**Biaxial strain in the (100) plane needed for a given mean nearest-neighbour distance in SrSnO3 (Imma)**

For SrSnO3 (Imma), the biaxial strain in the (100) plane is sought at which the mean nearest-neighbour distance comes to 2.144 Å (within 0.003 Å). The runs use rigid-ion Morse in LAMMPS 22 Jul 2025. The accessible settings are limited to -2, -1, 0, +1 and +2 %.

The search starts at 0 %, which gives 2.158 Å. The result so far is too high. As stretching a crystal usually moves its atoms apart, the search moves to −2 %, which yields 2.128 Å. By a straight line through the last two points, the target lies at about −0.9 %. −1 % is nearest and gives 2.143 Å. The result is close enough to 2.144 Å, and the search is complete after three runs.